The question here is the pressure at which the maximum atomic spin moment of GaNi2Ru (Heusler) comes to 0.713 μB, within 0.006 μB. It is answered by calculations with PBE in VASP 6.6.1. Calculations can be done at 0, 4, 8 and 12 GPa and at no other setting.

The first value, obtained at 12 GPa, is 0.591 μB. A value that is too low at the outermost setting leaves a single direction open. The search therefore continues with 8 GPa and obtains 0.615 μB. Since the last step fell short, the next run goes further, to 4 GPa, and gives 0.650 μB. By a linear estimate from the last two runs, the target lies at about −3.2 GPa. The next run is at 0 GPa, the nearest available setting, and gives 0.713 μB. The result lies close enough to 0.713 μB, so the search stops after four runs.